At which pressure does the volume per atom of KF (rock salt) reach 17.31 Å³, within 0.20 Å³? We answer this with r2SCAN calculations in GPAW. Only the settings 0, 4, 8 and 12 GPa are available for runs.

We start at 0 GPa and get 18.72 Å³. Because pressure lowers the volume per atom, a value that is too high points to 8 GPa. That run gives 16.10 Å³. A linear estimate from the last two runs points to about 4.3 GPa, so we run at 4 GPa, the closest setting, and get 17.20 Å³. This is within the tolerance, so the search stops here.